Our goal here is a density of states near the Fermi level of 0.41 states/eV per atom for VMoN2 (P-6m2), within 0.01 states/eV per atom. We vary the thickness of a film with (11-20) faces and calculate each setting with r2SCAN in VASP. Here the calculations cover 4.2, 5.6, 7 and 8.4 Å and no other settings.

Running first at 4.2 Å, we get 0.71 states/eV per atom. Starting at an end of the range, we get a value that is too high. That leaves one direction to search in. 5.6 Å comes next and gives 0.66 states/eV per atom. That step goes the right way but not far enough, so we push on to 7 Å, which gives 0.53 states/eV per atom. We move in the right direction, just not far enough. Next comes 8.4 Å, and it gives 0.42 states/eV per atom. Close enough: the result sits within the tolerance, so the search ends here.